Target: a strain normal to the plane of -0.30 % for TiNbN2 (P4/mmm), within 0.07 %. Setting: biaxial strain in the (001) plane. Method: PBEsol in Quantum ESPRESSO 7.5. Calculations are available only at -1.6, -0.8, +0.8 and +1.6 %.

We start at -1.6 %. This gives 0.78 %. The value so far is too high. Since a crystal that is stretched in a plane usually gets thinner across it, the next run uses -0.8 %. It gives 0.38 %. A linear estimate from the last two runs gives about +0.56 %. We run at +0.8 %, the closest setting, and obtain -0.30 %. This value is close enough to -0.30 %. The search is complete after three runs.